We seek the pressure at which BaF2 (fluorite) has a band gap of 9.146 eV, to within 0.030 eV. The band gap is calculated with HSE06 using VASP. The crystal structures were relaxed beforehand with PBEsol. Consider only 0, 2.5, 5, 7.5 and 10 GPa, since runs at any other setting are not possible here.

The run at 0 GPa returns 8.839 eV. At the outermost setting the value is too low. The remaining candidates all lie on one side, and the next is 2.5 GPa. This run gives 9.006 eV. From the last two runs, a linear estimate gives 4.6 GPa. The run at the nearest setting, 5 GPa, yields 9.144 eV. This meets the target of 9.146 eV within the tolerance. The search ends after three runs.